# Finding a crystal with a given density among crystals that contain rhenium

The aim is to identify, among 15 crystals that contain rhenium, one with a density of 8.3 g/cm³ (within 0.1 g/cm³), calculating candidates one after another with PBE+D3(BJ) in GPAW 26.7.0. Already available for all candidates is the mean atomic mass, as listed here.

\begin{tabular}{lrr}
\hline
candidate & structure & mean atomic mass (u) \\
\hline
NbReWMoS8 & Pmm2 & 67.95 \\
TiReS4 & P-6m2 & 60.39 \\
ReW3Se2S6 & P3m1 & 90.67 \\
NbReWSnS8 & Pmm2 & 69.85 \\
ReMo2S6 & Cm & 63.39 \\
ReMo3Se4S4 & P3m1 & 76.52 \\
Re4Se5S3 & P3m1 & 102.99 \\
PtReSe2S2 & P3m1 & 100.56 \\
Pt2Re2SeS7 & P3m1 & 88.83 \\
ReMoSn2S8 & P3m1 & 64.67 \\
ReMo2SeS5 & P3m1 & 68.60 \\
ZrReTe2S2 & P-6m2 & 99.46 \\
Re2W2SeS7 & P3m1 & 86.96 \\
ReMoSe2S2 & Pm & 84.04 \\
Ta2ReMoS8 & Cm & 75.05 \\
\hline
\end{tabular}

For crystals that contain rhenium, earlier results indicate that the density is mostly higher where the mean atomic mass is higher. This relation was used to choose candidates.

The first candidate is ReMo3Se4S4, with a calculated density of 7.0 g/cm³.

Since the value falls short, a candidate with a higher mean atomic mass comes next. That is ReW3Se2S6 (90.67 u), which gives 8.5 g/cm³.

Joining the last two results by a straight line gives an estimated mean atomic mass of about 88.78 u, and Pt2Re2SeS7, with 88.83 u, is the closest candidate left. Its result is 8.3 g/cm³.

This matches 8.3 g/cm³ within the tolerance, and the search ends with this crystal.